This entry tracks a search over strain along [100] under uniaxial stress for TiCu (P4/nmm). The target is a Fermi velocity of 3.730 ×10⁵ m/s within 0.004 ×10⁵ m/s, and each run uses PBE in GPAW. Of all possible settings, only -1.6, -0.8, 0, +0.8 and +1.6 % can be used in a run.

Starting point 0 % yields 3.779 ×10⁵ m/s. The value lies above the target. Since one run cannot tell which direction helps, a second is made at -1.6 %, with 3.820 ×10⁵ m/s. The target should fall at about +1.91 %, going by a straight line through the last two runs. +1.6 % is the nearest available choice and gives 3.731 ×10⁵ m/s. That is within tolerance, so the search stops here.